Setting the maximum zone-centre phonon frequency without LO shift of HfO2 (P4_2/nmc) by means of biaxial strain in the (001) plane

At which biaxial strain in the (001) plane does the maximum zone-centre phonon frequency without LO shift of HfO2 (P4_2/nmc) come to 682 cm⁻¹, within 3 cm⁻¹? The search answers this with PBEsol calculations in VASP 6.6.1. Calculations are available only at -1.6, -0.8, 0, +0.8 and +1.6 %.

The search starts at -0.8 %. The result is 691 cm⁻¹. The value so far is above the target. The direction of change is not yet known. A second run at +0.8 % gives 658 cm⁻¹. By a straight line through the last two results, the target lies at about -0.36 %. Of the available settings, 0 % is nearest. It yields 674 cm⁻¹. No setting meets the tolerance. The target of 682 cm⁻¹ falls between the results for -0.8 % and 0 %. These two settings are neighbours. 0 % comes closest, at 674 cm⁻¹. Linear interpolation puts the target at about -0.38 %.